Out of 13 crystals of space group Amm2, which one has a minimum direct gap of 1.18 eV, within 0.10 eV? We calculate minimum direct gap one candidate at a time with PBEsol in ABINIT.

Here is the formation energy of each candidate, from earlier calculations:

| candidate | formation energy (eV/atom) |
|---|---|
| ScNbPb2O6 | -2.350 |
| NbTlPb2O6 | -1.557 |
| HfTiAl4O10 | -3.163 |
| HfTiPb2O6 | -2.486 |
| BaZr2PbO6 | -2.942 |
| Si15Sn | 0.040 |
| RbNbO3 | -2.539 |
| KNaTa2O6 | -2.735 |
| Si15Ge | 0.006 |
| Ba2SrTi3O9 | -3.233 |
| BaSrTi2O6 | -3.240 |
| Si3GeC4 | -0.110 |
| ZrSnPb2O6 | -1.982 |

For crystals of space group Amm2, a higher formation energy has mostly gone with a smaller minimum direct gap in earlier results, so that's a useful guide here. First up is Ba2SrTi3O9: 2.28 eV. Since the result is above the target, we pick ZrSnPb2O6 with its higher formation energy of -1.982 eV/atom. That gives 2.27 eV. The value being too high, the search turns to Si3GeC4, which has a higher formation energy (-0.110 eV/atom). Its calculated value is 1.39 eV. Too high. Next is Si15Sn, whose formation energy is higher at 0.040 eV/atom, and it gives 0.29 eV. Too low. Next is Si15Ge, whose formation energy is lower at 0.006 eV/atom, and it gives 0.57 eV. If you put the results so far next to the rule that guided the search, the window for formation energy is -0.110 eV/atom to 0.006 eV/atom. That's where the crystal we're after should be. The trouble is that none of the remaining candidates lands there. Our nearest result is for Si3GeC4: 1.39 eV.